### Tuning the band gap of KCl (CsCl type) through the thickness of a film with (110) faces

For KCl (CsCl type), we look for the thickness of a film with (110) faces that brings the band gap to 4.626 eV, allowing a tolerance of 0.005 eV. Each run is a PBEsol calculation in SIESTA. Keep in mind that runs are possible at 7.9, 10.6, 13.2 and 15.9 Å and at no other settings.

The first run, at 15.9 Å, gives 4.738 eV. Too high at the first, end-of-range setting. That leaves settings on one side only. The next, 13.2 Å, gives 4.723 eV.

Since the last step went the right way without going far enough, we take 10.6 Å, further along. It yields 4.722 eV. The direction was right, but the target is not yet reached. Going on to 7.9 Å, we obtain 4.629 eV. This value is close enough to the target, so the search is finished.